A crystal with the chosen effective hole mass among crystals of space group P2_1/m

Of 9 crystals of space group P2_1/m, I want the one whose effective hole mass is 0.93 mₑ, within 0.10 mₑ. Calculations with PBE in CP2K 2026.2 are done for one candidate at a time. The structures used here come from earlier relaxations with PBEsol. For each candidate, the table below lists the band gap from earlier calculations.

| candidate | band gap (eV) |
|---|---|
| Si2CN4 | 2.0 |
| Si2PbN4 | 1.1 |
| Cs2HfS3 | 1.5 |
| BaHfAl2O6 | 2.4 |
| SrSnO2 | 1.8 |
| Y2Si2O7 | 5.5 |
| Li2CO3 | 5.0 |
| BaZrAl2O6 | 2.3 |
| BaTiAl2O6 | 1.7 |

The choice is guided by earlier results for crystals of space group P2_1/m. In these, crystals with a larger band gap mostly also have a larger effective hole mass. The first candidate is BaHfAl2O6, and its effective hole mass comes out as 1.46 mₑ. The result is above the target. I turn to a crystal with a smaller band gap, Si2CN4 (2.0 eV), which gives 1.02 mₑ. With this, the crystal that meets the target of 0.93 mₑ is found, and the search ends.